Runs with PBEsol in VASP determine at which share of Pt replaced by Ag the bulk modulus of Pt (fcc) comes to 242 GPa, within 9 GPa. Calculations can be run at 0, 25, 50, 75 and 100 % only.

Starting at 0 % gives 290 GPa. Run one, at the limit of the range, gave too high a value, which leaves the settings on one side. Of these, 50 % is next and yields 191 GPa. By a straight line through the last two runs, the target lies near 24 %. At 25 %, the nearest available setting, the result is 241 GPa. This meets the target within the tolerance. The search ends after three runs.